Target minimum direct gap within crystals of space group P-4m2

This entry searches 16 crystals of space group P-4m2 for a minimum direct gap of 3.072 eV. A deviation of 0.090 eV is accepted. Each candidate is calculated in turn with PBE in Quantum ESPRESSO. Earlier calculations provide the volume per atom for all candidates. The table gives them.

| candidate | volume per atom (Å³) |
|---|---|
| HfSnO4 | 11.67 |
| Zr3HfS8 | 20.76 |
| AlInP2 | 23.47 |
| Al2PN | 15.08 |
| B2BiAs | 17.19 |
| LuTaO4 | 11.18 |
| ZrTi3O8 | 12.39 |
| LuNbN2F2 | 12.11 |
| InAlSb2 | 33.03 |
| Cd2SeS | 27.93 |
| LuVN2F2 | 11.65 |
| TaAlO4 | 10.03 |
| LiInTe2 | 33.74 |
| SiSnC2 | 13.21 |
| LuNbO4 | 11.24 |
| LuTaN2F2 | 12.06 |

Among crystals of space group P-4m2, a larger volume per atom mostly goes with a smaller minimum direct gap. This rule comes from earlier results. It is used to pick the next candidate.

The calculation for SiSnC2 comes first. Its minimum direct gap is 2.020 eV.

This is below the target. The next candidate should have a smaller volume per atom. The choice is TaAlO4 (10.03 Å³), which gives 3.045 eV.

This crystal is the one that was looked for.